Among 13 films with (11-20) faces, a crystal with a surface energy of 1.87 J/m² within 0.08 J/m² is sought. The surface energy is obtained for one candidate after another from PBE calculations in the unnamed plane-wave code.

For each candidate, the mean nearest-neighbour distance is already known from previous calculations and is listed below.

| candidate | crystal structure | film | mean nearest-neighbour distance (Å) |
|---|---|---|---|
| Nb2CN(11-20) | R-3m | 7.9 Å | 2.111 |
| AlGaPN(11-20) | R3m | 3.5 Å | 1.904 |
| MgS2(11-20) | R-3m | 4.0 Å | 2.220 |
| WC(11-20) | wurtzite | 9.4 Å | 1.993 |
| GeSn4C3(11-20) | R3m | 3.8 Å | 2.162 |
| ZrHfNbN3(11-20) | P3m1 | 8.0 Å | 2.131 |
| FeNi4Pt2(11-20) | R-3m | 6.6 Å | 2.461 |
| AlGa2In2Sb5(11-20) | R3m | 9.0 Å | 2.732 |
| Ga3InSb4(11-20) | R3m | 8.9 Å | 2.702 |
| Cs4PBr(11-20) | R-3m | 15.6 Å | 3.488 |
| AlAg(11-20) | R-3m | 7.4 Å | 2.755 |
| KBiS2(11-20) | R-3m | 10.4 Å | 2.837 |
| WSiC2(11-20) | P6_3mc | 7.8 Å | 1.902 |

Earlier results for films with (11-20) faces show that those with a larger mean nearest-neighbour distance mostly have a lower surface energy. This guides the choice of the next candidate.

The search begins with Ga3InSb4(11-20). Its surface energy is calculated as 0.37 J/m².

The result lies below the target, so AlGaPN(11-20) is taken next because of its smaller mean nearest-neighbour distance of 1.904 Å. It gives 0.39 J/m².

With the result too low, a candidate with a smaller mean nearest-neighbour distance is selected, namely WSiC2(11-20) at 1.902 Å. It yields 1.90 J/m².

This is the crystal that was sought, and the search ends.